The target is a volume per atom of 17.86 Å³ for CaMo6S8 (R-3), within 0.01 Å³, and the setting to find is the strain along [0001] under uniaxial stress. The runs used PBEsol in VASP 6.6.1. We can only run the calculations at -1.6, -0.8, 0, +0.8 and +1.6 %.

The first run, at 0 %, gives 17.82 Å³. The value so far is too low. Since stretching a crystal usually gives it more volume, the next run was +0.8 %, which gave 17.86 Å³. This lies within the tolerance of the target, which ends the search.